### Search among crystals of the Cu3Au type that contain palladium for a specified bulk modulus

The aim is to find which of 11 crystals of the Cu3Au type that contain palladium has a bulk modulus of 146.40 GPa, to within 3.00 GPa. The bulk modulus is calculated for one candidate at a time with PET-OMat-S in UPET. The formation energy of each candidate is known from earlier calculations and is listed below.

```
candidate,formation energy (eV/atom)
MgPd3,-0.483
Cu3Pd,-0.107
ScPd3,-0.849
YPd3,-0.868
PdRu3,0.251
Pd3Ir,0.126
FePd3,-0.109
AuPd3,-0.066
Au3Pd,-0.098
MnPd3,-0.252
LaPd3,-0.808
```

Among crystals of the Cu3Au type that contain palladium, a higher formation energy has mostly gone with a higher bulk modulus in earlier results. This trend is used to choose which candidate to try.

AuPd3 is taken first, and its bulk modulus is 161.29 GPa. The result lies above the target. The next choice, MnPd3, has a lower formation energy of -0.252 eV/atom and gives 138.95 GPa. Linear estimate from the last two results: formation energy about -0.190 eV/atom. Closest remaining candidate: FePd3, at -0.109 eV/atom. Result: 145.20 GPa. This crystal is therefore the one being looked for.